**Screening crystals that contain iodine by band gap**

Which of 10 crystals that contain iodine has a band gap of 1.41 eV, within 0.07 eV? I calculated the band gap for one candidate at a time, using rev-vdW-DF2 in CP2K.

Previous calculations provide the volume per atom for all candidates, as follows:

```
candidate  structure  volume per atom (Å³)
Hg2ICl          I4mm                  32.6
Ag2PbAsI        P3m1                  28.7
Hg2IBr          I4mm                  33.8
HfI4            P2/c                  41.2
Ag2PbSbI        P3m1                  31.2
Hg2IF           I4mm                  30.3
SnPbI2Br2         Pm                  39.3
BiSeI           Pnma                  34.2
LaTaP2I2        R-3m                  26.1
Au2ICl          P4mm                  26.1
```

For crystals that contain iodine, earlier results show a larger band gap mostly in those with a larger volume per atom. The search follows this.

HfI4 comes first. The calculation gives 2.14 eV. The value is too high, so a smaller volume per atom is needed. BiSeI, at 34.2 Å³, gives 1.35 eV. The target is met by BiSeI, with 1.35 eV, after two runs in total.